# Searching tin-doped crystals for a target maximum gap near the Fermi level

The search covers 10 tin-doped crystals. The goal is a maximum gap near the Fermi level of 0.456 eV, within 0.100 eV. Each candidate is calculated in turn with PBE in VASP 6.6.1. The table below gives the distance to the site's neighbours of each candidate, taken from earlier calculations.

| candidate | crystal structure | defect | mean distance to neighbours (Å) |
|---|---|---|---|
| LaVO4 | I4_1/amd | Sn-doped, cell of 36 atoms | 1.96 |
| AlGa2As3 | Imm2 | Sn-doped, cell of 30 atoms | 2.68 |
| SiC | zinc blende | Sn-doped, cell of 32 atoms | 2.11 |
| In2O3 | Ia-3 | Sn-doped, cell of 40 atoms | 2.13 |
| ScGaN2 | R-3m | Sn-doped, cell of 28 atoms | 2.21 |
| Li2AlGaO4 | C222_1 | Sn-doped, cell of 32 atoms | 2.09 |
| YF3 | ReO3 type | Sn-doped, cell of 32 atoms | 2.18 |
| Al4InSb5 | R3m | Sn-doped, cell of 30 atoms | 2.71 |
| Si5Ge | C2/m | Sn-doped, cell of 24 atoms | 2.55 |
| YScInN3 | Imm2 | Sn-doped, cell of 30 atoms | 2.32 |

Earlier results on tin-doped crystals give a trend. Where the distance to the site's neighbours is larger, the maximum gap near the Fermi level is mostly smaller. The choice of candidate follows it.

1. First comes Sn-doped ScGaN2, with a maximum gap near the Fermi level of 1.636 eV.
2. The value is too high. So the next pick is Sn-doped Si5Ge, whose distance to the site's neighbours is larger, at 2.55 Å. It gives 0.472 eV.

With 0.472 eV, Sn-doped Si5Ge meets the target of 0.456 eV.